For WSiGe (I4mm), I'm looking for the biaxial strain in the (001) plane that gives a volume per atom of 14.72 Å³ ± 0.03 Å³, using PBE in CP2K. The settings we could run are -0.75, 0, +0.75 and +1.5 %. Nothing in between was computed.

First run at 0 %: 14.54 Å³.
Stretching a crystal usually gives it more volume. Given that the value is too low, +0.75 % is the sensible next setting, and it gives 14.72 Å³.
This one is inside the tolerance, and the search ends with two runs.